Screening crystals of space group R-3m for a target density

I have 12 crystals of space group R-3m to choose from, and I want one with a density of 9.906 g/cm³ within 0.300 g/cm³. I compute the density for one candidate at a time, with PBEsol in Quantum ESPRESSO 7.5.

For every candidate I already have the mean atomic mass, given in this table.

```json
[
  {"candidate": "Ca3P2O8", "mean atomic mass (u)": 24},
  {"candidate": "CaNi4O8", "mean atomic mass (u)": 31},
  {"candidate": "Li5NCl2", "mean atomic mass (u)": 15},
  {"candidate": "CsRbSnCl6", "mean atomic mass (u)": 61},
  {"candidate": "Li2TaCo3O8", "mean atomic mass (u)": 36},
  {"candidate": "MnFeCo3Pd3", "mean atomic mass (u)": 76},
  {"candidate": "Mn3CoO4", "mean atomic mass (u)": 36},
  {"candidate": "MgGeO2", "mean atomic mass (u)": 32},
  {"candidate": "BaZnF4", "mean atomic mass (u)": 46},
  {"candidate": "Mn2CdNi4Si", "mean atomic mass (u)": 61},
  {"candidate": "MgCuO2", "mean atomic mass (u)": 30},
  {"candidate": "Au4C3", "mean atomic mass (u)": 118}
]
```

For crystals of space group R-3m, the density is mostly higher where the mean atomic mass is higher, according to earlier results. This guided my choice. I started with CaNi4O8. Its density comes out as 4.400 g/cm³. The value is below the target. I therefore chose MnFeCo3Pd3, with its higher mean atomic mass of 76 u, and got 9.971 g/cm³. With this result, I have found the crystal I was looking for, after two runs.